This search looks for the biaxial strain in the (0001) plane that gives LaYAl2O6 (R32) a mean nearest-neighbour distance of 1.997 Å, within 0.001 Å. Each run is a calculation with PBE in VASP. Runs were possible at a fixed set of values, namely -1.5, -1, -0.5 and 0 %.

At -1.5 %, the first calculation yields 1.985 Å. A known effect guides the next step: stretching a crystal usually moves its atoms apart. The value so far is too low. So the search moves to -1 %. That run gives 1.991 Å. A straight line through the last two runs reaches the target at about -0.50 %. The nearest available setting is -0.5 %, which gives 1.997 Å. This meets the target closely enough, and the search ends.